**TiPtGe (half-Heusler): determination of the share of Pt replaced by Ni that yields a specified volume per atom**

Calculations with HISS in the unnamed code were used to establish at which share of Pt replaced by Ni the volume per atom of TiPtGe (half-Heusler) comes to 17.2 Å³, with a tolerance of 0.1 Å³. No settings other than 0, 25, 50, 75 and 100 % are accessible in the calculations.

The first run, at 25 %, gave 16.5 Å³. Being below the target, this value calls for a second run to show which way to go. At 50 %, 15.9 Å³ was obtained. The change went the wrong way, so 0 % was calculated next, on the other side, giving 17.2 Å³. The required value of 17.2 Å³ is reproduced within the tolerance. No further settings were tried.

The sequence of runs is reproduced in the table that follows.

```
share replaced (%)  volume per atom (Å³)
25                                  16.5
50                                  15.9
0                                   17.2
```